Tuning the Fermi velocity of CrNiAs2 (P-3m1) by biaxial strain in the (0001) plane

The question is at which biaxial strain in the (0001) plane the Fermi velocity of CrNiAs2 (P-3m1) reaches 3.79 ×10⁵ m/s, within 0.01 ×10⁵ m/s. I answer it with PBEsol calculations in GPAW 26.7.0. The protocol allows runs at -0.5, 0, +0.5 and +1 % and at no other settings.

The first run, at 0 %, gives 3.73 ×10⁵ m/s. This is too low. With only one run, I cannot tell which way to go, so I try +1 % next. It gives 3.84 ×10⁵ m/s. Drawing a straight line through the last two runs puts the target at roughly +0.55 %. I take +0.5 %, the nearest available, and get 3.79 ×10⁵ m/s. That meets the target of 3.79 ×10⁵ m/s within the tolerance, and the search ends after three runs.